Calculations with PBE+D3(BJ) in GPAW are made for one candidate at a time to find which of 12 sheets that contain selenium has a net spin moment per atom of 0.87 μB to within 0.03 μB. For each candidate, the density of states near the Fermi level from earlier calculations is as follows.

| candidate | form | DOS within 0.2 eV of the Fermi level (states/eV per atom) |
|---|---|---|
| Hf2VSe6 | 2 layers | 0.469 |
| TiVTe2Se2 | single layer | 0.518 |
| VPt3Se8 | single layer | 0.334 |
| VPtTe2Se2 | 2 layers | 0.519 |
| MnFeTeSe | single layer | 0.628 |
| Fe2TeSe | 2 layers | 0.659 |
| ZrHfVSe6 | single layer | 0.648 |
| VSnSeS3 | 2 layers | 0.466 |
| HfVTe2Se2 | 2 layers | 0.480 |
| VSe2 | 3 layers | 0.653 |
| VMo2Se2S4 | 2 layers | 0.402 |
| VSn2Se4S2 | single layer | 0.511 |

The choice of candidates follows a trend seen earlier for sheets that contain selenium. Where the density of states near the Fermi level is higher, the net spin moment per atom is mostly larger as well.

First candidate: VPt3Se8. Calculated net spin moment per atom: 0.08 μB. Since the result is below target, MnFeTeSe is chosen for its higher density of states near the Fermi level of 0.628 states/eV per atom. It gives 0.94 μB. Since the result is above target, VPtTe2Se2 is chosen for its lower density of states near the Fermi level of 0.519 states/eV per atom. It gives 0.14 μB. Result of three runs: the target of 0.87 μB was not reached. According to the data collected and the rule used to choose candidates, the wanted crystal should have its density of states near the Fermi level between 0.519 states/eV per atom and 0.628 states/eV per atom. No untried candidate lies in that interval. The nearest value was 0.94 μB, for MnFeTeSe.